## Screening crystals of space group P-3m1 that contain nitrogen by electron–phonon coupling constant

The task is to find, among 12 crystals of space group P-3m1 that contain nitrogen, a crystal whose electron–phonon coupling constant is 0.711 to within 0.020. I run PBEsol calculations in the unnamed plane-wave code for one candidate after another.

I start from the Drude plasma energy of each candidate, known from earlier calculations:

| candidate | Drude plasma energy (eV) |
|---|---|
| Zr2HfN3 | 8.20 |
| ZrHf2C2N | 5.28 |
| Ti3C2N | 5.10 |
| Hf3C2N | 5.47 |
| Ti2TaC2N | 6.32 |
| Zr3C2N | 5.17 |
| Hf2TiC2N | 5.16 |
| HfTi2CN2 | 6.08 |
| Hf2CN | 4.56 |
| Zr2HfCN2 | 6.81 |
| Hf2TiN3 | 7.29 |
| Zr2TiN3 | 7.31 |

Earlier results on crystals of space group P-3m1 that contain nitrogen link a higher Drude plasma energy to a larger electron–phonon coupling constant in most cases, and I rely on that when picking candidates.

I start with Hf2CN, whose electron–phonon coupling constant comes out as 0.489. Too low, so the next candidate should have a higher Drude plasma energy. I pick HfTi2CN2, with 6.08 eV, which gives 0.532. The value falls short of the target, so I move to Hf2TiN3, whose Drude plasma energy of 7.29 eV is higher. The calculation gives 0.720. So this is the crystal the search was after, and I stop here.